**Finding a crystal with a chosen mean nearest-neighbour distance among crystals that contain tantalum**

Which of 13 crystals that contain tantalum has a mean nearest-neighbour distance of 1.8943 Å, within 0.0300 Å? To answer this, the mean nearest-neighbour distance is calculated for one candidate at a time with PET-MAD-S 1.6 in UPET.

The mean atomic mass of each candidate is already known and is listed below.

| candidate | structure | mean atomic mass (u) |
|---|---|---|
| TaW | R-3m | 182.4 |
| TaV3Si3Ge | Pmm2 | 61.3 |
| TaAl6Cu | P4/mmm | 50.8 |
| TaNbO5 | P2_1/m | 50.6 |
| TaAl3 | P4/mmm | 65.5 |
| Ta2NbW2C5 | R-3m | 88.3 |
| TaNbW12 | Cmmm | 177.1 |
| TaV2N3 | P-6m2 | 54.1 |
| TaNbN2 | Imm2 | 75.5 |
| TaNbW2 | P2/m | 160.4 |
| TaMo3As4 | Cmc2_1 | 96.1 |
| TaW2MoSi8 | P2/m | 72.4 |
| TaIrGe | half-Heusler | 148.6 |

Earlier results for crystals that contain tantalum show that those with a higher mean atomic mass mostly have a larger mean nearest-neighbour distance. This trend, which holds for crystals that contain tantalum, guides the choice of candidates.

The first candidate is TaW2MoSi8, with a mean nearest-neighbour distance of 2.6030 Å. This is too high, so the next candidate has a lower mean atomic mass: TaNbO5, with 50.6 u. It gives 1.8767 Å. This is the crystal sought, as its value is close enough to 1.8943 Å.